Which of 14 crystals that contain arsenic has an elastic constant C13 of 16 GPa, to within 1 GPa? Calculations with PET-MAD-S 1.6 in UPET, one candidate at a time, answer this. From previous calculations, the mean nearest-neighbour distance of each candidate is as follows.

| candidate | structure | mean nearest-neighbour distance (Å) |
|---|---|---|
| AlIn3Sb2As2 | R3m | 2.6381 |
| In7Sb6As | R3m | 2.7867 |
| Mg2Cu2AsP | P-6m2 | 2.4864 |
| Ga2InAsP2 | I-4m2 | 2.4273 |
| RbSnAs | P6_3mc | 2.9656 |
| RbGaCuAs2 | P-4m2 | 2.6772 |
| B3AsPN | P3m1 | 1.7920 |
| Al7As5P2 | R3m | 2.4207 |
| Ga2BSb2As | P3m1 | 2.3548 |
| MgGa2As2 | R-3m | 2.5442 |
| Ga4InAs3P2 | R3m | 2.4190 |
| In3SbAsN | P3m1 | 2.4511 |
| Al4In2As5N | P3m1 | 2.3503 |
| In5Sb2As2P | R3m | 2.6629 |

Previous results for crystals that contain arsenic point to a trend: a larger mean nearest-neighbour distance mostly comes with a lower elastic constant C13. The search follows this trend. The search begins with Al4In2As5N, giving 38 GPa. The result is too high. Choosing a larger mean nearest-neighbour distance, we take In7Sb6As, whose mean nearest-neighbour distance is 2.7867 Å, and get 26 GPa. Too high, then, so we look for a larger mean nearest-neighbour distance and pick RbSnAs (2.9656 Å). The result is 16 GPa. That makes this the crystal we were after, and the search is complete.